## Mean nearest-neighbour distance of LaTe (rock salt) and the pressure required for a given value

The task is to find the pressure at which LaTe (rock salt) has a mean nearest-neighbour distance of 3.16 Å, to within 0.01 Å. The answer is sought through PBEsol calculations in SIESTA. The available runs are limited to the settings 0, 1.5, 3 and 4.5 GPa.

Starting at 0 GPa, one obtains 3.20 Å.
It is known that pressure usually brings the atoms closer together. With the current value too high, the appropriate next setting is therefore 3 GPa, giving 3.16 Å.
The result meets the target within the tolerance, and the search stops here, after two runs.